At which share of In replaced by Ga does the density of InP (zinc blende) come to 4.71 g/cm³, within 0.02 g/cm³? Calculations with PET-MAD-S 1.6+D3(BJ) in UPET answer this. Only the settings 0, 25, 50, 75 and 100 % are available for this search.

The initial setting is 50 %, and the result is 4.54 g/cm³. The result lies below the target. A second run at 25 % shows the direction and gives 4.67 g/cm³. The step went the right way and stopped short, so the run at 0 %, further along, follows and gives 4.77 g/cm³. The search ends without a match. The results for 0 % and 25 %, two adjacent settings, enclose 4.71 g/cm³ but both miss the tolerance. Of the two, 25 % comes closest with 4.67 g/cm³. Interpolating linearly between them gives an estimate of about 15 %.